Problem: find the biaxial strain in the (001) plane for which the calculated band gap of PbTiO3 (Amm2) lies within 0.005 eV of 2.093 eV. Method: PBEsol, in GPAW. The crystal structures used here had been relaxed beforehand with PBE. Only the following settings are available for runs: -0.75, 0, +0.75 and +1.5 %.

At 0 %, the starting point, the result is 2.055 eV.

Too low, but a single point says nothing about the slope. We therefore run at -0.75 %, which gives 2.026 eV.

A straight line through the last two runs reaches the target at about +0.98 %. The nearest available setting is +0.75 %, which gives 2.090 eV.

The result at +0.75 %, 2.090 eV, is close enough to 2.093 eV, and we stop after three runs.